Target: a strain normal to the plane of 0.582 % for AlCo2Pt (Pmmm), within 0.100 %. The biaxial strain in the (100) plane is varied in MACE-MPA-0 runs with MACE. The only available settings are -1.6, -0.8, +0.8 and +1.6 %.

Starting at +1.6 % gives −0.997 %.

The value so far is too low. Since a crystal that is stretched in a plane usually gets thinner across it, the next run uses −0.8 %, which gives 0.609 %. This meets the target of 0.582 % within tolerance, and no further runs are needed.